The ionisation energy of sheets that contain tellurium: locating a chosen value

Which of 14 sheets that contain tellurium has an ionisation energy of 9.113 eV, within 0.080 eV? The ionisation energy is calculated with PBE+D3(BJ) in VASP 6.6.1 for one candidate at a time.

Values of the band gap for all candidates are available from earlier calculations and appear below.

```
candidate                       form  band gap (eV)
GaTe         turned 180°, Te over Ga           0.82
GaTeCl                      2 layers           2.21
SbAsTe2S                single layer           0.83
Bi3SbTe6                single layer           0.92
TeI                     single layer           0.82
MnBi2Te4                    2 layers           0.46
GaGeTe                      2 layers           0.53
Bi4AsTe4Cl              single layer           0.29
CuTe2Cl                     2 layers           0.61
InCuTe2                     3 layers           0.28
TeSeO6                  single layer           2.40
BiSb3Te2Se4                 2 layers           0.49
Sb2Te2O                     2 layers           0.39
Cr2SiGeTe6                  2 layers           0.31
```

Among sheets that contain tellurium, a larger band gap has mostly gone with a higher ionisation energy in earlier results, and this guides the search.

To begin with, TeI is calculated and yields 5.387 eV. Next, because the value is too low, comes TeSeO6, whose band gap of 2.40 eV is larger. Its result is 9.132 eV. The crystal thus meets the target within the tolerance, and the search ended.